Screening crystals of space group R3m by Debye temperature

The task: find one of 13 crystals of space group R3m whose Debye temperature is 218.26 K, within 20.00 K. We calculate candidates one by one with PET-OMAD-S in UPET.

We already know the mean nearest-neighbour distance of every candidate from earlier calculations. Here they are.

```
candidate     mean nearest-neighbour distance (Å)
Al4As2PN                                     2.22
Hf3VC2N2                                     2.19
ZnCd2HgSe2S2                                 2.48
ScAl2InN4                                    2.13
TaNbC2                                       2.07
MgCd3SeS3                                    2.49
Si9Sn                                        2.37
NbSnC2                                       2.10
TiVMoC2                                      2.08
Zr3VC2N2                                     2.21
Hg2TeS                                       2.61
Si8GeSn                                      2.38
Ti3VC2N2                                     2.09
```

The choice follows a trend from earlier results for crystals of space group R3m: a larger mean nearest-neighbour distance mostly comes with a lower Debye temperature.

1. The first candidate is TaNbC2. Its Debye temperature comes out as 373.79 K.
2. We need a lower value, so we move to a larger mean nearest-neighbour distance. Hf3VC2N2 has 2.19 Å and gives 545.41 K.
3. Against expectation, Hf3VC2N2 takes us further from the target. Other factors besides the mean nearest-neighbour distance matter. We keep searching. We need a lower value, so we move to a larger mean nearest-neighbour distance. MgCd3SeS3 has 2.49 Å and gives 216.82 K.

This is within the tolerance of the target, and the search stops after three runs.